Here we search for the biaxial strain in its plane that brings the mean nearest-neighbour distance of WTeS (single layer) to 2.5231 Å, to within 0.0007 Å. Each trial is a calculation with PET-MAD-S 1.6+D3(BJ) in UPET. Only -1, -0.5, 0, +0.5 and +1 % are available as settings for the runs, and any answer must be chosen from among them.

The first run is made at 0 % and gives a value of 2.5192 Å. With a value that is too low, we can use what physics tells us to pick the next setting. In this case stretching a crystal usually moves its atoms apart, which points toward +1 %, and that setting gives 2.5260 Å. A straight line through the last two runs reaches the target at about +0.57 %. The nearest setting available is +0.5 %, and it gives 2.5227 Å. The result lies within the tolerance, which means the search is finished. Reaching 2.5231 Å took three runs.